**Searching films with (10-11) faces for a target electron affinity**

Among 12 films with (10-11) faces, we are looking for an electron affinity of 4.566 eV, within 0.100 eV, calculating one candidate after another with HSE06 in the unnamed plane-wave code. We already have the mean nearest-neighbour distance for all candidates from earlier work, as follows.

```
candidate	crystal structure	film	mean nearest-neighbour distance (Å)
SrTa2O6(10-11)	P-31m	10.4 Å	1.9667
CoAs2O6(10-11)	P-31m	6.1 Å	1.7929
SrMg2As2(10-11)	P-3m1	16.9 Å	2.7555
ZrGe2O6(10-11)	P-31m	12.4 Å	1.8627
MgZn2N2(10-11)	P-3m1	12.8 Å	2.0639
MgGeO3(10-11)	R-3	4.1 Å	1.8846
Hf2CN4(10-11)	P-3m1	14.2 Å	1.7086
CaSnO3(10-11)	R-3	13.6 Å	2.0681
GeO2(10-11)	P3_121	10.3 Å	1.7019
TiZnO3(10-11)	R-3	16.7 Å	1.8729
Sc6TeO12(10-11)	R-3	11.8 Å	1.9516
ZnGeO3(10-11)	R-3	12.4 Å	1.8396
```

Earlier results for films with (10-11) faces show that those with a larger mean nearest-neighbour distance mostly have a smaller electron affinity. We use this to guide the choice.

First up is GeO2(10-11), with an electron affinity of 6.176 eV. The value is too high, so we went for MgZn2N2(10-11), which has a larger mean nearest-neighbour distance of 2.0639 Å. It gives 2.965 eV. From the last two points, a straight line suggests a mean nearest-neighbour distance of about 1.8834 Å. We picked MgGeO3(10-11), the closest remaining candidate at 1.8846 Å, and got 1.943 eV. The rule of thumb did not hold for MgGeO3(10-11), whose result is further from the target. Other factors besides the mean nearest-neighbour distance play a part, so we keep going. Since we fell short, the next candidate is CoAs2O6(10-11), whose mean nearest-neighbour distance is smaller at 1.7929 Å. It comes out at 4.647 eV. With that, we have found the crystal we wanted, and no further candidates need checking.